Here is how I found the pressure at which LaZn (CsCl type) has a lattice parameter a of 3.6446 Å, to within 0.0060 Å. All runs were done with PBEsol in Quantum ESPRESSO 7.5. Bear in mind that the calculations can be set up at 0, 2, 4 and 6 GPa and at no other settings.

To begin with I tried 0 GPa, which gave 3.6888 Å. The value so far was too high, and since pressure usually shortens the lattice parameters, the next setting had to lie on the side that corrects this. I chose 2 GPa, which gave 3.6422 Å. This run, at 2 GPa, gave 3.6422 Å, which is close enough to 3.6446 Å, and so two runs were enough. An interpolation between the runs puts exactly 3.6446 Å at around 1.90 GPa.